Among 12 crystals of space group Cm, the aim is a minimum direct gap of 5.7 eV within 0.1 eV. Candidates are calculated one after another with PBE0@PBE in GPAW. Before these calculations, all structures had been relaxed with PBEsol.

The mean atomic mass, already known, is listed for each candidate below.

```
candidate	mean atomic mass (u)
MgZn6CdO8	41.1
Zn3Cd3Te5Se	104.2
Al2InN3	35.1
InAlSb2	96.3
Al3Ga2InN6	34.9
MgZrAl4N6	25.6
Cd2TeSe	107.8
Al2AsN	35.7
Si4Ge5Sn	59.4
Al5GaP6	32.5
K3TaNb2O9	41.9
Al2GaAsP2	43.4
```

Earlier results for crystals of space group Cm show that those with a higher mean atomic mass mostly have a smaller minimum direct gap. This guides the choice of candidates.

For Al5GaP6, the first candidate, the result is 3.3 eV. Since the result is too low, the next candidate has a lower mean atomic mass. MgZrAl4N6, with 25.6 u, gives 5.6 eV. This is the crystal that was looked for, and the search ends here.